Using CP2K at the rev-vdW-DF2 level, I search 12 crystals of two elements for a Debye temperature of 200 K, with a tolerance of 30 K, calculating one candidate at a time.

For guidance, the table below gives the known mean atomic mass of each candidate.

```
candidate           mean atomic mass (u)
LuZn (CsCl type)                  120.17
LuPd3 (Cu3Au type)                123.56
WN (wurtzite)                      98.92
ZnSe (zinc blende)                 72.18
ScCu (CsCl type)                   54.25
BN (zinc blende)                   12.41
Ag3Au (Cu3Au type)                130.15
AgPt (P4/mmm)                     151.48
GeC3 (P-4m2)                       27.17
AlRu (CsCl type)                   64.03
Pd3Sn (Cu3Au type)                109.49
Pd3Pb (Cu3Au type)                131.62
```

For crystals of two elements, earlier results indicate that the Debye temperature is mostly lower where the mean atomic mass is higher. This guides my choice. I begin with ZnSe and find a Debye temperature of 261 K. With the result above the target, I move to WN, whose mean atomic mass of 98.92 u is higher. The calculation gives 342 K. Against expectation, WN moves the result away from the target. The mean atomic mass clearly does not tell the whole story. Since the value is too high, the next candidate should have a higher mean atomic mass. I take Pd3Sn (109.49 u), which yields 295 K. Following a straight line through the last two results, the target should lie near a mean atomic mass of 130.85 u. The closest remaining candidate, Ag3Au at 130.15 u, gives 209 K. This crystal matches the target of 200 K within the tolerance, so it is the one I was looking for. The search took four runs.